# Target effective electron mass among crystals of space group Cm

The search covers 16 crystals of space group Cm. Effective electron mass is calculated successively with LAK in VASP 6.6.1 until a value within 0.02 mₑ of 0.13 mₑ is found. Before the property calculations, each structure was relaxed with r2SCAN.

The band gap of each candidate is known from earlier calculations:

\begin{tabular}{lr}
\hline
candidate & band gap (eV) \\
\hline
Zn3CdO4 & 1.0 \\
B4PN3 & 1.5 \\
Mg3ScAl3In2O12 & 4.0 \\
Zn2Cd3HgTe6 & 0.9 \\
YSc4InN6 & 1.1 \\
Cd4TeSeS2 & 1.1 \\
AlGa2BSb4 & 0.3 \\
Cd4TeS3 & 1.1 \\
CdHgPbTe2Se & 1.0 \\
AlGa2BAs4 & 1.0 \\
K2Na2H4SeS3 & 3.6 \\
ScAlN2 & 3.3 \\
Cd4TeSe3 & 1.1 \\
ZrSnPb2Se6 & 1.2 \\
Na2Mg2SbP & 1.1 \\
AlGa2BP4 & 1.5 \\
\hline
\end{tabular}

Earlier results for crystals of space group Cm show that those with a larger band gap mostly have a larger effective electron mass. This guides the choice of candidates. Zn2Cd3HgTe6 is calculated first. Result: 0.09 mₑ. This is too low, so a crystal with a larger band gap is next: Cd4TeSeS2, with 1.1 eV. It gives 0.14 mₑ. The crystal sought has been found, after two runs.